At which pressure does the minimum direct gap of SiO2 (P3_221) reach 6.396 eV, within 0.020 eV? Calculations with PBEsol in VASP 6.6.1 answer the question. Calculations are available only at 0, 4, 8 and 12 GPa.

A first run at 0 GPa yields 5.991 eV. The search began at the end of the range of settings, where the result came out too low. This leaves settings on one side only. With 8 GPa the calculation gives 6.286 eV. A linear estimate from the two latest runs gives about 11.0 GPa. Running at 12 GPa, the closest available setting, yields 6.394 eV. That is close enough to the target of 6.396 eV, and the search stops here.